The question is this. At what biaxial strain in the (001) plane does the density of Li5GaTeN2 (P4/mmm) reach 2.977 g/cm³, within 0.005 g/cm³? We answer it with PET-MAD-S 1.6 calculations in UPET. The available settings are -1, -0.5, 0, +0.5 and +1 %. No others can be run.

At 0 %, the starting point, the value is 3.001 g/cm³.

The result so far is too high. Physics gives a guide here: stretching a crystal usually lowers its density. Following it, we choose +0.5 % and obtain 2.974 g/cm³. That lies within the tolerance. The search is complete after two runs.